## Screening crystals with the cubic perovskite structure for a chosen maximum zone-centre phonon frequency without LO shift

Calculations with PBEsol in GPAW, one candidate at a time, are to find which of 12 crystals with the cubic perovskite structure has a maximum zone-centre phonon frequency without LO shift of 463.8 cm⁻¹ within 20.0 cm⁻¹.

For each candidate the bulk modulus is known from earlier calculations and appears in the following table.

<table>
<tr><th>candidate</th><th>bulk modulus (GPa)</th></tr>
<tr><td>CsSnCl3</td><td>26.15</td></tr>
<tr><td>MgTiO3</td><td>194.40</td></tr>
<tr><td>TiBiO3</td><td>194.54</td></tr>
<tr><td>BaSiO3</td><td>198.77</td></tr>
<tr><td>KMgF3</td><td>73.46</td></tr>
<tr><td>CsSrI3</td><td>14.80</td></tr>
<tr><td>SnPbO3</td><td>164.76</td></tr>
<tr><td>CsGaCl3</td><td>36.15</td></tr>
<tr><td>CaTiO3</td><td>190.48</td></tr>
<tr><td>BaTiO3</td><td>180.06</td></tr>
<tr><td>PbZrO3</td><td>169.89</td></tr>
<tr><td>SrTiO3</td><td>186.22</td></tr>
</table>

For crystals with the cubic perovskite structure, earlier results show that a higher bulk modulus mostly goes with a higher maximum zone-centre phonon frequency without LO shift, and this guides the choice. For TiBiO3, the first candidate, the maximum zone-centre phonon frequency without LO shift comes out as 545.8 cm⁻¹. Since the result lies above the target, the next candidate should have a lower bulk modulus. The choice is SnPbO3 (164.76 GPa), giving 678.3 cm⁻¹. Contrary to the rule of thumb, SnPbO3 lies further from the target, which shows that the bulk modulus does not decide alone. The search continues. Since the result is too high, KMgF3 is taken next, with its lower bulk modulus of 73.46 GPa. It gives 471.3 cm⁻¹. With this value inside the tolerance, the search is complete after three runs.